### Determination of the biaxial strain in the (0001) plane at which Ti (hcp) attains a specified basal-plane product of resistivity and mean free path

The aim is to find the biaxial strain in the (0001) plane at which Ti (hcp) has a basal-plane product of resistivity and mean free path of 12.038 ×10⁻¹⁶ Ω m², to within 0.100 ×10⁻¹⁶ Ω m². Calculations were performed with PBEsol using VASP. Calculations are available only at the following settings: -1.5, 0, +1.5 and +3 %.

Starting at -1.5 %, the value obtained is 13.076 ×10⁻¹⁶ Ω m². A value that is too high at the outermost setting leaves only one direction open. This was the outcome of the first run, and the search continued with 0 %, which gave 12.397 ×10⁻¹⁶ Ω m².

Moving further in the same direction, the next run is made at +3 %. It gives 11.723 ×10⁻¹⁶ Ω m². A straight line through the last two runs reaches the target at about +1.6 %. The nearest available setting is +1.5 %, which gives 11.752 ×10⁻¹⁶ Ω m². The closest result, 11.752 ×10⁻¹⁶ Ω m², was obtained with +1.5 %, but it is not within the tolerance. Neither is the result of the neighbouring setting. The two settings, 0 % and +1.5 %, give values on either side of 12.038 ×10⁻¹⁶ Ω m², and a linear estimate places the target at approximately +0.8 %.